**Tuning WMoSe2S2 (P-6m2) to a chosen minimum direct gap by varying the strain along [1-100] under uniaxial stress**

Our aim is a minimum direct gap of 1.416 eV for WMoSe2S2 (P-6m2), within 0.007 eV. The setting to vary is the strain along [1-100] under uniaxial stress, and each run is a GFN1-xTB calculation in tblite 0.8.0. Runs can be done at -0.75, 0, +0.75 and +1.5 %, but not at any setting in between or beyond.

We start at +1.5 % and get 1.328 eV. The first run used the setting at one end of the range, and its value came out too low. That leaves only settings on one side, so the next run uses 0 %. It gives 1.420 eV.

This result is close enough, so no further runs are needed. If we interpolate between the runs, the value of exactly 1.416 eV falls at about +0.065 %.